## Biaxial strain in the (11-20) plane required for a given Fermi velocity of NbN (NiAs type)

Problem: find the biaxial strain in the (11-20) plane at which the Fermi velocity of NbN (NiAs type) reaches 5.04 ×10⁵ m/s within 0.03 ×10⁵ m/s. The Fermi velocity is calculated with PBE in CP2K. Runs can be performed at -3, -2, -1 and 0 %, and at no other setting.

The first run, at 0 %, gives 4.63 ×10⁵ m/s. An extreme setting was used first and gave a value below the target. The search is thus confined to the settings on the opposite side, of which -2 % is taken next. It yields 5.02 ×10⁵ m/s. With this result the target of 5.04 ×10⁵ m/s is reached within the tolerance, and the search stops.